This search concerns SnO2 (rutile). We want the biaxial strain in the plane normal to [001] at which its shortest interatomic distance is 2.081 Å, within 0.002 Å. All runs use PBE in the unnamed code. You can run the calculation at -2.4, -1.8, -1.2, -0.6 and 0 %, but at no other setting.

At 0 %, the first run gives 2.089 Å. So far the result is too high. We use a known fact here: stretching a crystal usually moves its atoms apart. This points to -1.2 %, which gives 2.068 Å.

We draw a straight line through the last two results. It meets the target at about -0.46 %. We run at -0.6 %, the closest setting we have, and get 2.080 Å. We are close enough to 2.081 Å now, so we stop. In total we made three runs.